Searching crystals of space group P-6m2 for a given elastic constant C33

The goal: among 11 crystals of space group P-6m2, find an elastic constant C33 of 541.49 GPa. Within 20.00 GPa is fine. The elastic constant C33 comes from PET-OMAD-S, run in UPET 0.3.1, candidate by candidate.

Earlier calculations gave the mean nearest-neighbour distance for every candidate. The table lists them.

```
candidate   mean nearest-neighbour distance (Å)
NbIr6Mo                                   2.705
BaAlGa                                    2.913
Ba2Ag2CS                                  2.680
Mo2AsN                                    2.285
Zr2HfN3                                   2.257
LiCuAg2Se2                                2.663
ZrHf3N4                                   2.246
Ti2P4Te                                   2.399
La2CdPtGe2                                2.766
CuRu3                                     2.603
HfVN2                                     2.117
```

For crystals of space group P-6m2, a larger mean nearest-neighbour distance mostly goes with a lower elastic constant C33. That is what earlier results show. So it guides our choice.

We start with Ba2Ag2CS. Its elastic constant C33 comes out at 68.37 GPa. That's below the target. We go for a smaller mean nearest-neighbour distance: HfVN2, with 2.117 Å. Result: 524.38 GPa. That is within the tolerance of the target. So we have found it, after two runs.